We sought, among 11 films with (110) faces that contain aluminium, one with a work function of 4.5 eV, within 0.1 eV. The work function was calculated for one candidate at a time, using PBEsol in Quantum ESPRESSO 7.5.

As a starting point, the following table gives the mean nearest-neighbour distance of each candidate from earlier calculations.

```
candidate          crystal structure                    film  mean nearest-neighbour distance (Å)
Al(110)                          fcc                   7.1 Å                                2.769
La5Al3Ge5Sn2(110)                  –  8 Å, Sn at the surface                                2.696
TaAlRu2(110)                 Heusler                   6.5 Å                                2.586
TaMn2Al(110)                 Heusler                   4.2 Å                                2.434
Al2In3N5(110)                      –  8 Å, Al at the surface                                2.111
Al2CoRu(110)                  P4/mmm                   8.2 Å                                2.465
AlIn4N5(110)                    C2/m                   6.1 Å                                2.066
ScAlAg2(110)                 Heusler                   6.9 Å                                2.773
AlNiCuRh(110)                   Pmm2                   8.6 Å                                2.500
AlIr(110)                  CsCl type                  14.8 Å                                2.539
Ti2TaAl3(110)                   Pmmm                   4.6 Å                                2.735
```

Among films with (110) faces that contain aluminium, a larger mean nearest-neighbour distance has mostly gone with a smaller work function in earlier results. The search was guided by this relation.

The first candidate, Al2In3N5(110), gives a work function of 5.1 eV.

Being too high, the value calls for a larger mean nearest-neighbour distance. For TaMn2Al(110), with 2.434 Å, the result is 4.6 eV.

With this result within the tolerance, the crystal meets the target of 4.5 eV, and no further candidates were examined.